## Screening of crystals that contain germanium by formation energy

The task is to find which of 12 crystals that contain germanium has a formation energy of −0.626 eV/atom, within 0.050 eV/atom. The formation energy is calculated for one candidate at a time with PET-OMat-S in UPET 0.3.1. The candidates and their mean nearest-neighbour distance, as obtained in earlier calculations, are as follows.

| candidate | structure | mean nearest-neighbour distance (Å) |
|---|---|---|
| SiGeC | Imma | 2.043 |
| SiGe | R3m | 2.406 |
| Si7Ge3Sn4 | Imm2 | 2.495 |
| LiFe6SiGe3 | R3m | 2.440 |
| GdRu2Ge2 | I4/mmm | 2.611 |
| GeSn3C2 | Imm2 | 2.292 |
| SiGe3 | P6_3mc | 2.439 |
| ZrPd6Si3Ge3 | P-6m2 | 2.528 |
| Hf4Co7Ge6 | Im-3m | 2.512 |
| LaCrGe3 | P6_3/mmc | 2.633 |
| WMoSi2Ge2 | C2/m | 2.653 |
| Ti4TaSiGe6 | P2 | 2.654 |

For crystals that contain germanium, previous results indicate that the formation energy is mostly lower when the mean nearest-neighbour distance is larger. This is used to order the candidates.

For SiGeC, the first candidate, the calculation gave 0.660 eV/atom. The result exceeds the target. The next candidate is therefore GdRu2Ge2, whose mean nearest-neighbour distance is larger at 2.611 Å. Its result was −0.628 eV/atom. The result matches the target of −0.626 eV/atom, so this is the crystal that was looked for. The search took two runs.